## The uniaxial stress of AlIn6As7 (Cm) as a function of the strain along [100] under uniaxial stress

This part of the report searches for the strain along [100] under uniaxial stress that gives AlIn6As7 (Cm) a uniaxial stress of -0.70 GPa, within 0.09 GPa, based on calculations with r2SCAN in the unnamed code. Only the settings -1.6, -0.8, +0.8 and +1.6 % were available for the runs.

At +0.8 %, the first calculation gives 0.48 GPa. It is known that more stretching needs more tensile stress. As the current value was too high, this pointed towards -1.6 %, and that run returned -0.90 GPa. With the target between the results for -1.6 % and +0.8 %, the setting -0.8 %, which lies between these two, was tried next and gives -0.46 GPa. Neither -1.6 % nor -0.8 % meets the tolerance, although the target of -0.70 GPa lies between their results and the two settings are neighbours. The closest result is -0.90 GPa, from -1.6 %. Drawing a straight line between both results gives about -1.24 % for the target.